Which of the 9 crystals that contain zinc has a band gap of 2.091 eV, to within 0.100 eV? Calculations with LAK in VASP 6.6.1 answer this, taking one candidate at a time. Crystal structures were relaxed beforehand with PBEsol.

Values of mean atomic mass, already known for all candidates, are as follows.

| candidate | structure | mean atomic mass (u) |
|---|---|---|
| MgZn2S3 | Imm2 | 42 |
| Li4ZnRh2Pb | R3m | 63 |
| MgZn2O3 | Imm2 | 34 |
| MgZnAl2Ga2O8 | Imm2 | 29 |
| Zn5CdS6 | R3m | 53 |
| Zn3CdTe4 | Cm | 102 |
| Mg2ZnCd3O6 | Cm | 46 |
| MgZnCd2O4 | P4/mmm | 47 |
| ZnGa4CdO8 | F-43m | 42 |

In earlier results for crystals that contain zinc, the band gap mostly falls as the mean atomic mass rises: a higher mean atomic mass goes with a smaller band gap. The candidates are chosen accordingly.

The first run, on MgZnAl2Ga2O8, yields 4.480 eV.

Too high. Next: Zn5CdS6, with a higher mean atomic mass (53 u). Result: 2.665 eV.

A linear estimate gives about 61 u for the mean atomic mass required. Among the candidates not yet calculated, Li4ZnRh2Pb is closest at 63 u. Its result is 0.000 eV.

Search for 2.091 eV: closed without a match. The mean atomic mass sought lies between 53 u and 63 u, as inferred from the results so far and from the search rule. No remaining candidate lies in that interval. Best result: 2.665 eV, for Zn5CdS6.